We search 14 films with (11-20) faces for an ionisation energy of 4.726 eV within 0.090 eV, computing one candidate at a time with PBEsol in VASP 6.6.1. The table below lists the band gap of each candidate, taken from earlier calculations.

```
candidate           crystal structure    film  band gap (eV)
Mg3HgSe2S2(11-20)                P3m1   4.1 Å            2.6
KBrO3(11-20)                      R3m  11.8 Å            4.0
GaIn4Sb5(11-20)                   R3m   9.1 Å            0.7
AlGaO3(11-20)                     R3m  10.8 Å            2.3
SrPbF4(11-20)                    R-3m   4.1 Å            5.2
AlGaPN(11-20)                     R3m   6.9 Å            0.6
Ga2In2SbAs3(11-20)                R3m   6.4 Å            0.2
ScGaN2(11-20)                     R3m   8.3 Å            1.6
NaYbS2(11-20)                    R-3m   5.8 Å            1.8
SnPb4Te4Se(11-20)                 R3m   4.5 Å            1.0
ZnTe(11-20)                  wurtzite  10.7 Å            2.0
AlGa2As3(11-20)                  P3m1  10.1 Å            0.7
Na6BiSb(11-20)                  P-6m2   5.4 Å            0.4
Zn5TeSe2S2(11-20)                 R3m   7.9 Å            2.0
```

For films with (11-20) faces, previous calculations show that band gap and ionisation energy mostly rise together. A larger band gap thus points to a higher ionisation energy, and we choose accordingly. First you compute SrPbF4(11-20) and get 6.605 eV. To bring the value down, you take Mg3HgSe2S2(11-20), with a smaller band gap (2.6 eV), and obtain 6.068 eV. The result lies above the target. You move to a smaller band gap and pick GaIn4Sb5(11-20) (0.7 eV), which yields 4.591 eV. A linear estimate from the last two results points to a band gap near 0.9 eV. The closest remaining candidate is SnPb4Te4Se(11-20) (1.0 eV), which yields 4.713 eV. That matches the target of 4.726 eV, and the search ends after four runs.